On the biaxial strain in the (0001) plane needed for a given density of states near the Fermi level in Ge7Sn (R3)

The question here is the biaxial strain in the (0001) plane at which Ge7Sn (R3) attains a density of states near the Fermi level of 0.352 states/eV per atom, within 0.005 states/eV per atom, and it is answered by calculations with PBE in CP2K 2026.2. Runs could be performed at 0, +1.2, +2.4 and +3.6 % and at no other settings.

Starting at 0 %, the value obtained is 0.257 states/eV per atom. With the first run placed at the extreme end of the range and its result too low, the search could only move in one direction. +2.4 % was therefore tried next, giving 0.315 states/eV per atom.

Drawing a straight line through the last two results puts the target near +3.9 %, so the next run is at +3.6 %, the closest setting available. It gives 0.350 states/eV per atom. That result is within the tolerance, and no further runs were needed.